# Which crystal fits? A target Young's modulus among crystals that contain oxygen

Which of 10 crystals that contain oxygen has a Young's modulus of 291.19 GPa, within 9.00 GPa? We calculate the Young's modulus for one candidate at a time. Each run uses SevenNet-0+D3(BJ) in SevenNet 0.13.0. The table below lists the volume per atom of each candidate from earlier calculations.

| candidate | volume per atom (Å³) |
|---|---|
| MgZn4CdO6 (C2) | 12.791 |
| Sr2ZrHfO6 (Pmm2) | 14.317 |
| Mg2HfSiO6 (R3) | 10.055 |
| Si2GeSnO8 (Cmm2) | 9.363 |
| Ba2AgSbO6 (I4/m) | 14.874 |
| Sc2Cd3SnO8 (Cm) | 14.074 |
| Cs2CdTe2O6 (R-3m) | 20.230 |
| NaHf2BiO6 (P4/mmm) | 13.614 |
| ZnCd2O3 (Cmc2_1) | 14.973 |
| Ti2SiGeO8 (Imm2) | 9.595 |

Earlier data on crystals that contain oxygen help here. In these, the Young's modulus is mostly lower where the volume per atom is larger. This tells us which candidate to try.

We start with Ba2AgSbO6. The result is 93.11 GPa.

Too low. We move to a smaller volume per atom and choose Si2GeSnO8 (9.363 Å³). The result is 330.41 GPa.

A straight line through the last two results puts the target at a volume per atom of about 10.274 Å³. Of the remaining candidates, Mg2HfSiO6 comes nearest, with 10.055 Å³. It gives 220.46 GPa.

Draw a straight line through the last two points. It meets the target at a volume per atom of about 9.610 Å³. We take Ti2SiGeO8, with 9.595 Å³, which gives 297.34 GPa.

Ti2SiGeO8 meets the target with 297.34 GPa. The search took four runs.